We want to find the share of Te replaced by S at which Ga2TeSe (single layer) has a mean nearest-neighbour distance of 2.40 Å, give or take 0.01 Å. To get there, we run PET-MAD-S 1.6 in UPET. We can only run it at 0, 33.3, 66.7 and 100 %, so those are the settings to pick from.

Our first run is at 33.3 %, and it comes out at 2.45 Å. That's too high, and from one run we can't tell which way to go, so we try 66.7 %. It gives 2.43 Å. We're getting closer, but we need to go further. At 100 % we get 2.40 Å. That's within the tolerance of the target, so we can stop here.

For reference, this is the full list of runs, kept in the order we ran them.

```
share replaced (%)  mean nearest-neighbour distance (Å)
33.3                                               2.45
66.7                                               2.43
100                                                2.40
```